At which biaxial strain in the (0001) plane does the volume per atom of ZnS (P6_3mc) reach 19.466 Å³, within 0.040 Å³? Calculations with PBEsol in VASP answer this. Calculations are available only at the following settings: -1.6, -0.8, 0, +0.8 and +1.6 %.

We start at 0 % and obtain 19.239 Å³. So far the result is too low. It is known that stretching a crystal usually gives it more volume. The search therefore continues with +0.8 % and obtains 19.447 Å³. That falls within the tolerance, which ends the search. It took two runs in total.